This section looks for a crystal among 11 silicon-doped crystals that contain nitrogen whose substitution energy is 5.069 eV, give or take 0.300 eV. Candidates are calculated one by one with PBE in Quantum ESPRESSO. From earlier calculations, we have the following values of change in volume per atom for the candidates.

| candidate | crystal structure | defect | change in volume (%) |
|---|---|---|---|
| YSc4N5 | R-3m | Si-doped, cell of 30 atoms | 4.45 |
| Sc3GaN4 | Pmm2 | Si-doped, cell of 32 atoms | -0.49 |
| ScAlN2 | C2/m | Si-doped, cell of 24 atoms | 0.52 |
| Ge3N4 | P6_3/m | Si-doped, cell of 28 atoms | -1.49 |
| GaN | wurtzite | Si-doped, cell of 36 atoms | 4.32 |
| Ca2HN | P-3m1 | Si-doped, cell of 36 atoms | 6.13 |
| Ga4P3N | P-43m | Si-doped, cell of 32 atoms | 3.72 |
| Sc2InN3 | P-3m1 | Si-doped, cell of 24 atoms | 6.75 |
| AlGaIn2N4 | I-4 | Si-doped, cell of 32 atoms | -0.80 |
| Sc3AlN4 | Pm-3m | Si-doped, cell of 32 atoms | 4.70 |
| Ga4PN3 | P-43m | Si-doped, cell of 32 atoms | 3.79 |

The choice is guided by earlier results for silicon-doped crystals that contain nitrogen: those whose change in volume per atom is larger mostly have a substitution energy that is higher.

The first candidate is Si-doped YSc4N5, with a substitution energy of 5.930 eV. The last result is too high, which points to a crystal with a smaller change in volume per atom. For Si-doped Ga4P3N, with 3.72 %, we get 0.326 eV. The last two results, joined by a straight line, suggest a change in volume per atom of about 4.34 %. The closest remaining match is Si-doped GaN, with 4.32 %, giving 5.054 eV. This is the crystal we were looking for, so the search stops here.